We want the volume per atom of CdHgSeS (R3m) to be 25.3 Å³, within 0.1 Å³, and vary the pressure to get there. The calculations use PBEsol in VASP. The calculations are limited to 0, 1, 2 and 4 GPa, and no other settings are possible.

A first calculation at 0 GPa gives 26.9 Å³. The value so far is too high. Since pressure lowers the volume per atom, the next setting should lie on the side that corrects this, so the next run uses 2 GPa. It gives 26.0 Å³. A linear estimate through the two latest runs points to about 3.6 GPa. Taking the nearest setting, 4 GPa, we obtain 25.2 Å³. With this, the target 25.3 Å³ is met within the tolerance. The search is complete.